We want to find the share of Se replaced by S at which the band gap of Mg3ZnSe4 (Cm) reaches 2.187 eV, within 0.040 eV. To answer this, we run PBE calculations in GPAW 26.7.0. Before these calculations, the structures were relaxed with a different method, r2SCAN. Only the following settings can be computed: 0, 25, 50, 75 and 100 %.

A first run at 0 % gives a value of 2.074 eV. Since the first run sat at an extreme setting and gave too low a value, only one direction is left to search. The next run used 25 %. It gave 2.171 eV. The result is within the tolerance of the target value, so no further runs are needed. In total the search took two runs.